At which biaxial strain in the (100) plane does the strain normal to the plane of Al2NiCu (P4/mmm) reach 0.64 %, within 0.10 %? PBEsol calculations in the unnamed code answer this. Calculations are available only at the following settings: -1, -0.5, +0.5 and +1 %.

The search begins at +0.5 %, with a result of −0.56 %. The value so far is too low. Since a crystal that is stretched in a plane usually gets thinner across it, the next run uses −0.5 %, which gives 0.70 %. The result meets the target of 0.64 % within the tolerance, so no further run is needed. The search took two runs. Exactly 0.64 % would follow at about −0.452 %, by interpolation between the runs.